## Target mean nearest-neighbour distance of Si2GeC (I-42d): scan over biaxial strain in the (100) plane

This search looked for the biaxial strain in the (100) plane at which Si2GeC (I-42d) had a mean nearest-neighbour distance of 2.057 Å, within 0.001 Å. All runs used PET-OMat-S in UPET 0.3.1. Runs could be carried out only at -1.5, -0.75, 0, +0.75 and +1.5 %.

A first run was made at +1.5 %. It gave 2.070 Å. Because stretching a crystal usually moves its atoms apart, a value that was too high pointed towards 0 %. The run at 0 % gave 2.057 Å. With this result inside the tolerance, the search was complete after two runs.